Target: a volume per atom of 14.05 Å³, within 0.20 Å³, among 11 crystals that contain silicon. Candidates are calculated one at a time with MACE-MPA-0 in MACE. Known mean atomic mass for all candidates:

| candidate | structure | mean atomic mass (u) |
|---|---|---|
| WSiGe | Pmmn | 94.85 |
| FeCo3Si4 | R3 | 43.12 |
| TaW3Si8 | I4/mmm | 79.76 |
| TiVSi2 | P4/mmm | 38.74 |
| HfSi3PbO9 | P-6c2 | 43.85 |
| HfSiSn2O8 | C2/m | 47.67 |
| Li2CdSiO4 | Pmm2 | 27.30 |
| MnCd2SiO6 | Fm-3m | 40.38 |
| ZrWSi4 | P2 | 64.57 |
| MoSi2 | P6_222 | 50.71 |
| SiSn2Pb7 | R3m | 171.59 |

Earlier results for crystals that contain silicon show that those with a higher mean atomic mass mostly have a larger volume per atom. This guides the choice of candidates.

Candidate 1, SiSn2Pb7: volume per atom 38.39 Å³. Too high. Next is HfSi3PbO9, with the lower mean atomic mass of 43.85 u, giving 14.16 Å³. This crystal matches the target of 14.05 Å³. The search ends after two runs.